## Workflow record: lattice parameter a of Cu2O (Pn-3m) controlled by share of Cu replaced by Ag

This search looked for the share of Cu replaced by Ag that brought the lattice parameter a of Cu2O (Pn-3m) to 4.286 Å, with a tolerance of 0.030 Å, using optB88-vdW in SIESTA. Runs were possible only at the following settings: 0, 25, 75 and 100 %.

Starting at 75 %, the calculated value was 4.721 Å.

The result was too high. With only one point, the direction was unknown, so 25 % was tried next, and it gave 4.497 Å.

Since the last step had not gone far enough, the next run went on to 0 %. It gave 4.302 Å.

This value was accepted as within the tolerance, which ended the search.